# Screening crystals that contain caesium by their minimum direct gap

In this example we search among 9 crystals that contain caesium. The goal is a minimum direct gap of 3.17 eV, within 0.10 eV. We run r2SCAN calculations in the unnamed code, one candidate after another. The crystal structures were relaxed before these calculations. This was done with another method, PBE.

The table below lists the mean atomic mass of every candidate. These values are already known.

| candidate | mean atomic mass (u) |
|---|---|
| CsK5S6 (Amm2) | 43 |
| Cs2SnI3Br3 (Fmm2) | 112 |
| Cs2SnCl6 (Fm-3m) | 66 |
| CsGaBrF2 (Imm2) | 64 |
| CsBi (P2_1/c) | 171 |
| Cs5LiS6 (Amm2) | 72 |
| CsAlBrF2 (Imm2) | 56 |
| Cs4TaBiCl12 (R-3m) | 75 |
| CsInBrF2 (Imm2) | 73 |

Earlier results for crystals that contain caesium show a trend. Those with a higher mean atomic mass mostly have a smaller minimum direct gap. We use this to guide our choice. The first candidate is CsGaBrF2. Its minimum direct gap comes out as 3.64 eV. This result is too high. So we pick a crystal with a higher mean atomic mass. We choose Cs4TaBiCl12, whose mean atomic mass is 75 u. It gives 1.36 eV. A linear estimate from the last two results places the target near a mean atomic mass of 66 u. The closest remaining candidate is Cs2SnCl6, at 66 u, giving 3.12 eV. So this crystal matches the target of 3.17 eV. We can stop the search now.